Tuning the volume per atom of La2Se2O (P2_1/c) by biaxial strain in the (001) plane

The aim was to find the biaxial strain in the (001) plane at which La2Se2O (P2_1/c) attained a volume per atom of 24.399 Å³ within 0.040 Å³. Calculations were performed with PET-MAD-S 1.6 in UPET. Only the settings -1.6, -0.8, 0, +0.8 and +1.6 % were available for the calculations.

The search began at 0 %, which gave 24.616 Å³. Because stretching a crystal usually gives it more volume and the last result was too high, the search proceeded to −0.8 %. This run gave 24.393 Å³. The result was accordingly accepted as matching the target of 24.399 Å³, and the search was stopped.